Aim: find the pressure at which the lattice parameter c of Zn2SeS (P3m1) reaches 12.57 Å, within 0.01 Å. Calculations with PBEsol in GPAW 26.7.0 answer this. Runs are possible only at 0, 1, 2 and 3 GPa.

First run at 0 GPa. Result: 12.72 Å. Result so far: too high. From physics, pressure usually shortens the lattice parameters. The search therefore continues with 1 GPa, which gives 12.66 Å.

The step helped, but more is needed. At 2 GPa, the run gives 12.61 Å. A linear estimate from the last two runs gives about 2.8 GPa. The run is made at 3 GPa, the nearest setting. Result: 12.57 Å. This lies within the tolerance. The search is complete after four runs.